The candidates are 11 gold-doped crystals. The goal is a substitution energy of 2.0 eV, within 0.1 eV. Each candidate is calculated separately with PET-OMat-S in UPET. Earlier calculations provide the starting data. The table lists the distance to the site's neighbours for each candidate.

```
candidate  crystal structure                      defect  mean distance to neighbours (Å)
AgPt3             Cu3Au type  Au-doped, cell of 32 atoms                             2.83
Mg14ZnGa                Amm2  Au-doped, cell of 32 atoms                             3.06
TiOs               CsCl type  Au-doped, cell of 32 atoms                             2.74
Mg2ZnO3                 P2/m  Au-doped, cell of 48 atoms                             2.32
PdPtSiGe                  Pm  Au-doped, cell of 32 atoms                             2.78
MgPbSeS                  R3m  Au-doped, cell of 28 atoms                             2.77
AlPtMo6                 Pm-3  Au-doped, cell of 32 atoms                             2.82
CoNiSi4                 R-3m  Au-doped, cell of 24 atoms                             2.51
NiPd5                  P-3m1  Au-doped, cell of 24 atoms                             2.80
Th8Cd3Cu                P422  Au-doped, cell of 24 atoms                             2.85
VInCd2As4                I-4  Au-doped, cell of 32 atoms                             2.58
```

Earlier results cover gold-doped crystals. They show that a larger distance to the site's neighbours mostly comes with a lower substitution energy. The workflow uses this to pick candidates.

1. Au-doped Th8Cd3Cu is calculated first. It gives -1.2 eV.
2. Since the value is too low, the next crystal needs a smaller distance to the site's neighbours. Au-doped CoNiSi4 has a distance to the site's neighbours of 2.51 Å. Its calculated value is 2.0 eV.

This crystal is the one that was looked for. The search ends here.